In this example we had 14 point defects in crystals that contain indium and wanted to find one with a change in volume per atom of -1.4 %, within 0.1 %. We calculated the change in volume per atom with GFN1-xTB in tblite, one candidate at a time.

The following table shows the distance to the site's neighbours for each candidate, taken from earlier calculations.

```
candidate    crystal structure                      defect  mean distance to neighbours (Å)
In3AsP2                   P3m1                    16.7% Zn                           2.5537
InP                  rock salt  Sb-doped, cell of 32 atoms                           2.8503
Al2Ga2InAs5                R3m                    16.7% Sn                           2.6836
Al2In5AsP6                Imm2  Zn-doped, cell of 28 atoms                           2.5755
Al2In3As5                  R3m  Pb-doped, cell of 40 atoms                           2.7295
In2AsP                     R3m                    6.25% Si                           2.3307
GaInAsP                     Cm  Te-doped, cell of 24 atoms                           2.7891
Al2GaInP4                   Pm  Sn-doped, cell of 32 atoms                           2.5871
Ga3In2As5                  R3m  Pb-doped, cell of 30 atoms                           2.7428
Ga2In2AsP3                 R3m  Se-doped, cell of 32 atoms                           2.6102
In5As4P                    R3m   S-doped, cell of 30 atoms                           2.6081
In4SbAsP2                P-42m  Sn-doped, cell of 32 atoms                           2.7633
Al2In2AsP3                  Pm  Se-doped, cell of 32 atoms                           2.6353
In4As3P                    R3m   S-doped, cell of 32 atoms                           2.6063
```

From earlier results we knew that, for point defects in crystals that contain indium, the change in volume per atom mostly rose with the distance to the site's neighbours. So when we needed a larger change in volume per atom, we looked at candidates with a larger distance to the site's neighbours.

As the first candidate we took Sn-doped Al2GaInP4. The result was -0.8 %. Since the value was too high, the next candidate needed a smaller distance to the site's neighbours. We took In3AsP2 with 16.7% Zn (2.5537 Å), which gave -1.0 %. The result was above the target. We therefore picked In2AsP with 6.25% Si, with a smaller distance to the site's neighbours of 2.3307 Å, and got -1.4 %. This crystal met the target of -1.4 % within the tolerance, so we stopped.